The aim of this part of the work was to locate the biaxial strain in the (10-10) plane for which the density of GaAlN2 (P3m1) equals 4.79 g/cm³ within a tolerance of 0.01 g/cm³. The calculations were carried out with PBE in VASP. Since runs are possible only at -2.4, -1.6, -0.8 and 0 %, the answer is restricted to these values.

At −1.6 %, the initial run gives 4.73 g/cm³. It is known that stretching a crystal usually lowers its density. As the current result was too low, this pointed to −2.4 % as the next setting, and the run there gave 4.78 g/cm³. This value lies within the tolerance, so the search was complete after two runs.